Choosing the pressure that gives Y (hcp) a wanted density

At which pressure does the density of Y (hcp) come to 4.844 g/cm³, within 0.020 g/cm³? This is answered with calculations in UPET, using PET-OMAD-S. Calculations are available only at 0, 1, 2 and 4 GPa.

At 2 GPa, the first run gives 4.965 g/cm³. The current value is too high. From physics, pressure raises the density. The search therefore moves to 0 GPa. This run gives 4.713 g/cm³.

Drawing a straight line through the last two results gives about 1.0 GPa for the target. The nearest setting available is 1 GPa. It yields 4.841 g/cm³. The result falls inside the tolerance. The search is complete.